For HfGeO4 (Cmmm), the biaxial strain in the (001) plane was sought at which the band gap equals 1.711 eV, within 0.010 eV. The answer was obtained from LDA calculations in VASP. Only -3, -1.5, 0, +1.5 and +3 % are available as settings for these runs.

A first run was made at 0 % and gave 1.633 eV.

Too low a value was obtained, and one run does not show which way to go. A second run at -1.5 % gave 1.688 eV.

The step brought the value closer, but not close enough, so -3 % was tried next, further in the same direction. It gave 1.741 eV.

Neither -3 % nor -1.5 % gives a result within the tolerance, although the target of 1.711 eV lies between their results and no available setting lies between them. The closest value, 1.688 eV, was obtained with -1.5 %. The target would be reached at about -2.2 % on a straight line between the two.